To find out which share of N replaced by C brought the lattice parameter a of ZrAlN2 (P-3m1) to 3.0405 Å (within 0.0030 Å), I did a series of calculations in UPET with PET-OMat-S. Runs were possible at 0, 5.56, 12.5 and 25 % and at no other settings.

The first run, at 25 %, gave 3.0919 Å.

The result from the first run, made at an end setting, was too high. Because no setting existed past that end, the search could only continue in one direction, and 12.5 % gave 3.0597 Å.

Drawing a straight line through the last two results put the target at roughly 5.0 %, so I ran the closest available setting, 5.56 %. It gave 3.0398 Å.

That matched the target of 3.0405 Å within the tolerance, so I stopped.